The band gap of HfSi2GeO8 (P3m1) as a function of pressure

The task is to find the pressure that brings the band gap of HfSi2GeO8 (P3m1) to 4.348 eV within 0.020 eV. To this end, calculations were performed with BLYP in SIESTA 5.4.2. Before the present calculations, r2SCAN had been used to relax the crystal structures. Calculations can be carried out only at the following settings: 0, 1.5, 3 and 4.5 GPa.

The initial run was made at 0 GPa and produced 4.095 eV. The starting setting was the most extreme one available. Its value fell short of the target. Settings on the far side do not exist, so the search moved the other way. With 1.5 GPa, the value is 4.227 eV.

A linear estimate from the last two results places the target at about 2.9 GPa. The run was made at 3 GPa, the closest setting available, and yielded 4.351 eV. The search is therefore complete, having required three runs in total.